The pressure that gives Al3Pt2 (P-3m1) a chosen lattice parameter c

At which pressure does the lattice parameter c of Al3Pt2 (P-3m1) reach 5.14 Å? A deviation of 0.01 Å is allowed. The runs use PBE in GPAW 26.7.0. The settings at which a calculation may be performed are restricted to 0, 4, 8, 12 and 16 GPa.

The first run is at 0 GPa. It gives 5.23 Å. So far the result was too high. It is known that pressure usually shortens the lattice parameters. That pointed to 8 GPa as the next setting. The run gave 5.16 Å. The last two runs give a straight line. That line hits the target at roughly 10.3 GPa. So the next run is at 12 GPa. It yields 5.13 Å. The value is close enough to the target. No further runs are needed.